The question is which biaxial strain in the (0001) plane brings the minimum direct gap of AlGaInP3 (P3m1) to 1.98 eV, within 0.02 eV. Calculations with G0W0@LDA in ABINIT answer it. All crystal structures come from an earlier relaxation with PBEsol. The set of possible settings is limited to -2, -1, 0, +1 and +2 %.

Run one is at 0 %. It gives 1.86 eV. Too low. A probe at +1 % is needed to find the direction. It yields 1.76 eV. The linear estimate from the last two runs is about -1.2 %. The closest setting on offer is -1 %. The result is 1.94 eV. The direction was right, the step too short. So the search continues to -2 %. The result is 1.99 eV. This is close enough to 1.98 eV. The search is complete. An interpolation between the runs places an exact 1.98 eV at about -1.80 %.